Setting the biaxial strain in the (111) plane so that NbC (rock salt) has the required volume per atom

Task: determine the biaxial strain in the (111) plane for which the volume per atom of NbC (rock salt) equals 10.72 Å³ to within 0.03 Å³, using PBEsol calculations in CP2K. The available settings are -4.5, -3, -1.5 and 0 %. Runs cannot be performed anywhere else.

Run 1 at 0 %: 11.15 Å³.

So far the result is too high, and stretching a crystal usually gives it more volume. This points to −1.5 %, where we obtain 10.94 Å³.

A linear estimate from the last two runs puts the target near −3.1 %. We take the closest setting, −3 %, and obtain 10.73 Å³.

The result agrees with the target of 10.72 Å³ within the tolerance, so no further runs are needed.